Search of crystals that contain arsenic for a given longitudinal speed of sound

Which of 13 crystals that contain arsenic has a longitudinal speed of sound of 4.085 km/s, within 0.100 km/s? The longitudinal speed of sound is calculated with r2SCAN in the unnamed plane-wave code, one candidate at a time. The mean nearest-neighbour distance of each candidate is known from earlier calculations:

\begin{tabular}{lrr}
\hline
candidate & structure & mean nearest-neighbour distance (Å) \\
\hline
GaIn3As2P2 & Amm2 & 2.504 \\
Al2AsP & Pmn2\_1 & 2.392 \\
Sn2AsP & P4/mmm & 2.828 \\
Al3In3SbAs2P3 & Pm & 2.484 \\
InAs & wurtzite & 2.643 \\
GaIn3As2P2 & R3m & 2.507 \\
Al2InBiAs2 & P3m1 & 2.569 \\
Al5Ga3As4P4 & Cm & 2.365 \\
WSiAs & P4/nmm & 2.565 \\
Mo2BAs & P-6m2 & 2.353 \\
Sc6AsN5 & P31m & 2.133 \\
Al5GaAs3N3 & P3m1 & 2.062 \\
SnAs & rock salt & 2.874 \\
\hline
\end{tabular}

Among crystals that contain arsenic, those with a larger mean nearest-neighbour distance have mostly had a lower longitudinal speed of sound in earlier results, and the choice of candidates follows this.

First candidate: GaIn3As2P2 (R3m), giving 4.702 km/s. The result is too high, so InAs follows, with a larger mean nearest-neighbour distance of 2.643 Å. It yields 4.148 km/s. With the result inside the tolerance of the target, this crystal is the one sought. The search took two runs.